Using vdW-DF3-opt1 in Quantum ESPRESSO, I calculate the volume per atom of one candidate at a time until one of 9 crystals that contain nickel reaches 14.993 Å³, within 0.200 Å³. For every candidate I already know the mean atomic mass, as the following table shows.

| candidate | mean atomic mass (u) |
|---|---|
| CoNiPd2Si4 (Pm) | 55.4 |
| NiW (Pmma) | 121.3 |
| NiPdSn (I4/mmm) | 94.6 |
| NiPd2IrSi4 (Pm) | 72.0 |
| NiAgSn (I4/mmm) | 95.1 |
| AlNi (CsCl type) | 42.8 |
| NiSi2 (fluorite) | 38.3 |
| V3Ni2 (I4/mmm) | 54.0 |
| Al2InNi3 (P-3m1) | 57.5 |

Earlier results on crystals that contain nickel link a higher mean atomic mass to a larger volume per atom in most cases, and I rely on that when picking candidates. First I calculate AlNi, which gives 11.788 Å³. The value falls short of the target, so I move to NiPdSn, whose mean atomic mass of 94.6 u is higher. The calculation gives 15.939 Å³. That is too high, so I turn to a crystal with a lower mean atomic mass: NiPd2IrSi4, whose mean atomic mass is 72.0 u. It gives 14.012 Å³. If the results so far and the search rule are right, the wanted crystal has a mean atomic mass between 72.0 u and 94.6 u. I find no untried candidate in that range, so I end the search here. The closest I got was NiPdSn, at 15.939 Å³, against a target of 14.993 Å³.